Calculations with PBE in Quantum ESPRESSO are used to identify which of 9 films with (010) faces has an ionisation energy of 5.709 eV, to within 0.040 eV. They are done one candidate at a time. For each candidate, the band gap has already been calculated. These values are collected in the following table.

```
candidate       crystal structure                     film  band gap (eV)
Al3GaAs3P(010)                 Cm                    4.0 Å          1.917
Y3Sc2InN6(010)                  –    7 Å, Y at the surface          0.794
Ga4As3P(010)                   Cm                    6.0 Å          0.383
ZnSiN2(010)                Pna2_1                    6.3 Å          2.303
Cd3TeSeS(010)                  Cm                    4.4 Å          1.978
NaLiCl2O8(010)               Amm2                    6.8 Å          5.499
Al2InAsP2(010)                  –  12 Å, As at the surface          1.026
Na2MnCl4(010)                Pbam                    6.0 Å          2.088
AlIn3P4(010)                   Cm                    6.2 Å          0.729
```

Among films with (010) faces, a larger band gap has mostly been found together with a higher ionisation energy in earlier results. The search makes use of this.

1. We begin with NaLiCl2O8(010), which gives 7.695 eV.
2. Since the value lies above the target, ZnSiN2(010) follows, with its smaller band gap of 2.303 eV. It yields 6.050 eV.
3. From the last two results, a linear estimate places the target near a band gap of 1.640 eV. Al3GaAs3P(010), with 1.917 eV, is the nearest candidate left and gives 5.613 eV.
4. According to a straight line through the last two points, the target lies at a band gap of about 2.002 eV. The remaining candidate closest to this is Cd3TeSeS(010) (1.978 eV), giving 5.703 eV.

This crystal is therefore the one that was sought, and the search ends here.